The question is this. At what share of Al replaced by Ti does the maximum zone-centre vibration frequency of Al4CoNiRh2 (P4/mmm) reach 385 cm⁻¹, within 4 cm⁻¹? We answer it with PET-OMat-S calculations in UPET. Bear in mind that the runs are limited to 25, 50, 75 and 100 %.

The first run is at 100 %. It gives 311 cm⁻¹. Starting at an extreme setting gave a value that was too low. Only one direction is now open. The next run uses 75 % and returns 364 cm⁻¹. That step went the right way but not far enough. We go further, to 25 %. This gives 398 cm⁻¹. A straight line through the last two runs reaches the target at about 44 %. The nearest setting available is 50 %. It gives 388 cm⁻¹. The target is met, so the search finishes.